### Search over biaxial strain in the (001) plane for the target mean nearest-neighbour distance of KSrHfBiO6 (F-43m)

For KSrHfBiO6 (F-43m), the biaxial strain in the (001) plane is varied until the mean nearest-neighbour distance equals 2.238 Å within 0.001 Å. Each run is a PBEsol calculation in VASP. Only the settings 0, +0.75, +1.5 and +2.25 % can be run.

The search starts at 0 %, which gives 2.223 Å. Status: too low. Because stretching a crystal usually moves its atoms apart, the search moves to +1.5 %, which yields 2.233 Å.

By a linear estimate, the target lies at about +2.25 %. Running at the nearest available setting, +2.25 %, gives 2.238 Å. The target of 2.238 Å is met within tolerance, and the search stops here.